To find the biaxial strain in the (001) plane giving TiAlAs (Fdd2) a density of 5.16 g/cm³ (tolerance 0.02 g/cm³), a series of r2SCAN calculations was run in VASP. Calculations are available only at the following settings: 0, +1.2, +2.4 and +3.6 %.

The first run, at 0 %, gives 5.28 g/cm³.

The last value is too high. Because stretching a crystal usually lowers its density, the search moves to +2.4 %. The result there is 5.07 g/cm³.

A straight line through the last two points meets the target at about +1.4 %, so the next run is at +1.2 %, the nearest available setting. It gives 5.17 g/cm³.

This meets the target of 5.16 g/cm³ within the tolerance, and the search stops here.